For GaN (wurtzite), the strain along [1-100] under uniaxial stress is sought that gives a maximum zone-centre phonon frequency without LO shift of 648 cm⁻¹ to within 1 cm⁻¹. Each setting is evaluated with PBE in VASP. Calculations are available only at -1, 0, +1 and +2 %, so the question can be answered only for these settings.

At 0 %, the initial calculation yields 653 cm⁻¹. The value is too high. Since one run alone does not indicate the direction, a second calculation follows at +1 %, yielding 651 cm⁻¹. The last two runs, joined by a straight line, point to roughly +2.5 %. Since +2 % is the nearest setting available, it is calculated next and gives 648 cm⁻¹. That value is acceptable, and the search is complete.